This study addressed the biaxial strain in its plane required for a band gap of 0.87 eV in Bi4Sb2Te9 (single layer), within 0.01 eV. The band gap was calculated with PBE+D3 using CP2K 2026.2. Prior to these calculations, the structures were relaxed with PBEsol. Only the settings -1, -0.5, 0, +0.5 and +1 % were available for the calculations.

At +1 %, the initial run resulted in 0.73 eV. Since the opening run at an outermost setting fell short of the target, the search continued on the one remaining side, with +0.5 %, which yielded 0.78 eV. Drawing a straight line through the last two points gave an estimate of about -0.40 %. The nearest available setting was -0.5 %, which gave 0.88 eV. This met the target of 0.87 eV within the tolerance, completing the search after three runs.